## Matching a target formation energy within a set of crystals of space group Pc

The question addressed is which of 11 crystals of space group Pc reaches a formation energy of -1.01 eV/atom, within 0.10 eV/atom. The formation energy is obtained candidate by candidate from PBEsol calculations in VASP 6.6.1.

The table below lists the volume per atom of the candidates, taken from earlier calculations.

| candidate | volume per atom (Å³) |
|---|---|
| Zn2SiGeSb4 | 27.62 |
| KH2Br3O | 23.22 |
| TiVO4 | 10.06 |
| Zn2SiGeP4 | 19.23 |
| ZrNbO4 | 10.79 |
| CdCu2SnSe2S2 | 22.35 |
| Ti3MoN2 | 12.12 |
| Zn2SiGeAs4 | 21.90 |
| KH2Cl3O | 20.77 |
| Zn2SiGeN4 | 10.79 |
| TaNbAs2 | 17.12 |

The choice of candidates is guided by earlier results for crystals of space group Pc, in which a larger volume per atom mostly accompanies a higher formation energy. The search begins with TiVO4, which gives -2.78 eV/atom. This is too low, so a crystal with a larger volume per atom is taken next. The choice is KH2Cl3O, with a volume per atom of 20.77 Å³, and it gives -1.07 eV/atom. This crystal therefore meets the target of -1.01 eV/atom, and the search concludes after two runs.